## Candidates with a given band gap from crystals that contain calcium

This section looks for a crystal among 11 crystals that contain calcium whose band gap is 0.74 eV, within 0.10 eV. Candidates are calculated one after another with PBE in Quantum ESPRESSO. Before these calculations, the crystal structures had been relaxed with PBEsol.

Known values of mean atomic mass for all candidates are listed here.

```json
[
  {"candidate": "Ca2Sn5Pb", "structure": "Pmmm", "mean atomic mass (u)": 110.11},
  {"candidate": "BaCaZrHfO6", "structure": "F-43m", "mean atomic mass (u)": 54.31},
  {"candidate": "Ca4AsPO", "structure": "P4/mmm", "mean atomic mass (u)": 40.32},
  {"candidate": "CaAg2GeO4", "structure": "I-42m", "mean atomic mass (u)": 49.06},
  {"candidate": "CaPd2Si2", "structure": "Fmmm", "mean atomic mass (u)": 61.82},
  {"candidate": "BaCaIN", "structure": "Pmm2", "mean atomic mass (u)": 79.58},
  {"candidate": "CaMg2Sb2", "structure": "P-3m1", "mean atomic mass (u)": 66.44},
  {"candidate": "Ca2GeO4", "structure": "P-3m1", "mean atomic mass (u)": 30.97},
  {"candidate": "Ca3PbO", "structure": "Pm-3m", "mean atomic mass (u)": 68.69},
  {"candidate": "BaCaHf2O6", "structure": "P4/mmm", "mean atomic mass (u)": 63.04},
  {"candidate": "Ca2HN", "structure": "P-3m1", "mean atomic mass (u)": 23.79}
]
```

The choice of candidates follows a pattern seen in earlier results for crystals that contain calcium: a higher mean atomic mass mostly comes with a smaller band gap.

First in line is BaCaIN, with a band gap of 0.00 eV.

With the result too low, Ca3PbO follows, having a lower mean atomic mass of 68.69 u. It gives 0.00 eV.

The result falls short of the target. Moving to a lower mean atomic mass, the next candidate is BaCaZrHfO6 (54.31 u), which gives 3.52 eV.

A straight line through the last two results puts the target at a mean atomic mass of about 65.67 u. Of the remaining candidates, CaMg2Sb2 comes nearest (66.44 u), and it gives 0.75 eV.

Here the search is complete. This is the crystal that matches 0.74 eV.